## Choosing the biaxial strain in the (001) plane for MgS (rock salt) to reach a set birefringence

The question here is at which biaxial strain in the (001) plane the birefringence of MgS (rock salt) reaches 0.007, within 0.001. We answer it with PBE calculations in Quantum ESPRESSO. The geometries were taken from an earlier relaxation with PBEsol. Only the settings -1.5, -0.75, 0, +0.75 and +1.5 % were available for the runs.

At 0 %, the starting point, the result is 0.000. This is too low, and a single run does not show which way to go. A second run at +0.75 % gives -0.006. Drawing a straight line through the two most recent points gives roughly -0.88 % for the target. The closest setting we can use is -0.75 %, and it yields 0.006. The result is close enough to the target of 0.007, and the search stops after three runs.